### A search of single layers for a specified maximum atomic spin moment

Among 11 single layers, we look for a maximum atomic spin moment of 3.211 μB, within 0.100 μB, by computing one candidate at a time with RPBE in SIESTA 5.4.2. Earlier calculations provide the mean nearest-neighbour distance of each candidate, listed in the following table.

\begin{tabular}{lr}
\hline
candidate & mean nearest-neighbour distance (Å) \\
\hline
CrCl3 & 2.39 \\
HfTiV2O8 & 1.98 \\
VW2Se2S4 & 2.44 \\
CrReO6 & 1.77 \\
CoCl2 & 2.48 \\
CrRe2MoO12 & 1.79 \\
TiVO4 & 1.97 \\
HfVO4 & 2.00 \\
CrBr3 & 2.55 \\
CrI3 & 2.79 \\
TiTaS4 & 2.48 \\
\hline
\end{tabular}

The choice follows a trend from earlier results: among single layers, a larger mean nearest-neighbour distance mostly comes with a larger maximum atomic spin moment.

Our first calculation, for TiVO4, gives 0.971 μB. The result lies below the target, which points to CrBr3 with its larger mean nearest-neighbour distance of 2.55 Å. It yields 3.177 μB. This crystal fulfils the criterion, which concludes the search.